The question is at which share of Se replaced by Te the lattice parameter a of TlBiSe2 (R-3m) reaches 7.67 Å, within 0.02 Å. I answered it with PBEsol calculations in VASP. The only settings I can do runs at are 0, 25, 50, 75 and 100 %.

At 0 % the first calculation gives 7.34 Å.
A run at one limit of the range gave a value that is too low. The search can only move inward from there. Next comes 50 %, with a result of 7.49 Å.
The last step helped but wasn't enough, so I went further to 75 %, which comes out at 7.67 Å.
This is close enough to 7.67 Å, so no further runs were needed.